At what shear strain between [001] and [010] does the mean nearest-neighbour distance of HfSi (Pnma) reach 2.548 Å, within 0.002 Å? Calculations with PBEsol in GPAW answer this. For this search, the available settings are 0, +1.5, +3 and +4.5 %. Values in between cannot be calculated.

At 0 %, the first run gives 2.572 Å. At the end of the range, the first run gave a value that is too high. That leaves settings on one side only. Next is +1.5 %, which gives 2.561 Å. A straight line through the last two runs reaches the target near +3.3 %. The closest available setting is +3 %. It gives 2.548 Å. That is close enough to 2.548 Å. The search stops after three runs.